## A scan over the share of Si replaced by Ge to reach a wanted shear modulus for SiC (zinc blende)

For SiC (zinc blende), we look for the share of Si replaced by Ge at which the shear modulus comes to 133.0 GPa within 2.0 GPa. All runs use MACE-MPA-0+D3(BJ) and are done in MACE. Runs can be done at 0, 25, 50, 75 and 100 %, but not at any setting in between or beyond.

We start at 100 % and get 111.8 GPa. The first run used the setting at one end of the range, and its value came out too low. That leaves only settings on one side, so the next run uses 75 %. It gives 116.9 GPa.

Still short of the target in the same direction, we continue to 50 %, which gives 131.7 GPa. That meets the target of 133.0 GPa. The search is complete after three runs.